This search looks for the biaxial strain in the (001) plane that gives MoGe (P2_13) a volume per atom of 15.54 Å³, within 0.03 Å³. Each run is a calculation with PBE in CP2K 2026.2. The calculations could be run only at -1, 0, +1 and +2 %.

At 0 %, the first calculation yields 15.75 Å³. So far the value is too high. Physics tells us that stretching a crystal usually gives it more volume. That points the search toward -1 %. The run there gives 15.54 Å³. It lies within the tolerance of the target. No further run is needed.